Our task is to locate the biaxial strain in the (001) plane that brings the strain normal to the plane of Ni2AsPS2 (P2_1) to -0.66 %, within 0.10 %, by means of PBE calculations in VASP. Calculations are available only at the following settings: -2, -1, +1 and +2 %.

Starting at -1 %, we obtain 0.67 %. As the value found so far is too high and a crystal that is stretched in a plane usually gets thinner across it, the search continues with +1 %. The result at this setting is -0.60 %. This lies within the tolerance of the target, and the search ends here after two runs.